Adjusting the biaxial strain in the (010) plane to set the density of ZrTi2N3 (C2/m)

Using r2SCAN in VASP, we look for the biaxial strain in the (010) plane at which the density of ZrTi2N3 (C2/m) equals 6.048 g/cm³ to within 0.020 g/cm³. We can run the calculation at -2.4, -1.2, 0, +1.2 and +2.4 %, and at no other setting.

We start at -1.2 % and obtain 6.158 g/cm³.

The result so far is too high, and stretching a crystal usually lowers its density. On that basis the search continues with 0 %, which returns 6.061 g/cm³.

That is close enough to the target of 6.048 g/cm³, and the search stops after two runs.